**Selecting point defects in crystals that contain nitrogen by defect formation energy**

Which of 12 point defects in crystals that contain nitrogen has a defect formation energy of 10.07 eV, within 0.50 eV? The defect formation energy is calculated with SevenNet-l3i5+D3(BJ) in SevenNet 0.13.0, one candidate at a time.

For each candidate, the outward shift of the neighbours is known from earlier calculations:

| candidate | crystal structure | defect | mean outward shift of neighbours (Å) |
|---|---|---|---|
| ScGaInN3 | Imm2 | Ga vacancy, −2.4% biaxial strain in the (001) plane, cell of 29 atoms | 0.316 |
| Sc2AlInN4 | R-3m | Sc-on-In antisite, cell of 32 atoms | -0.036 |
| ScAl2N3 | Cm | Al-on-Sc antisite (site 2 of 2), cell of 36 atoms | -0.155 |
| SiGe4SnN8 | P1 | Si-on-Ge antisite (site 3 of 4), cell of 28 atoms | -0.094 |
| ZrTiN2O | Cc | Ti-on-Zr antisite, cell of 30 atoms | -0.090 |
| Hf3Si3N8 | R3 | N vacancy (next to 3 Si), cell of 27 atoms | -0.022 |
| Mg2GeSnN4 | Pc | N vacancy (site 2 of 4), cell of 31 atoms | -0.005 |
| Al5GaN6 | Cm | Al vacancy (site 5 of 5), cell of 35 atoms | 0.184 |
| Ge3N4 | P31c | N vacancy (site 2 of 4), cell of 27 atoms | -0.177 |
| Si2GeN4 | P2_1/m | Ge vacancy, cell of 27 atoms | 0.115 |
| AlN | wurtzite | Al vacancy, cell of 35 atoms | 0.187 |
| Sc2Al2InN5 | R3m | In vacancy, cell of 39 atoms | 0.074 |

Among point defects in crystals that contain nitrogen, a larger outward shift of the neighbours has mostly gone with a higher defect formation energy in earlier results, and the search uses this as a guide. For the Ge vacancy in Si2GeN4, the first candidate, the defect formation energy comes out at 8.96 eV. Too low. Next is the Al vacancy in Al5GaN6, whose outward shift of the neighbours is larger at 0.184 Å. Result: 9.93 eV. This crystal meets the target of 10.07 eV, and the search stops here.